## Finding the strain along [001] under uniaxial stress that gives Pb3SeS2 (I4/mmm) a chosen mean nearest-neighbour distance

The strain along [001] under uniaxial stress is adjusted until the mean nearest-neighbour distance of Pb3SeS2 (I4/mmm) lies within 0.0010 Å of 2.9872 Å. Each run uses r2SCAN as implemented in VASP. The available runs cover the settings 0, +0.5, +1 and +1.5 %. No other setting can be run.

A first calculation is made at 0 %. It yields 2.9794 Å. The last result was too low. The correction follows from the fact that stretching a crystal usually moves its atoms apart. The next run was made at +1 %. This gave 2.9940 Å. The last two runs suggest, by a linear estimate, a setting of about +0.53 %. The closest available one is +0.5 %. It gives 2.9868 Å. The target was 2.9872 Å, and this result lies within the tolerance. The search therefore ends.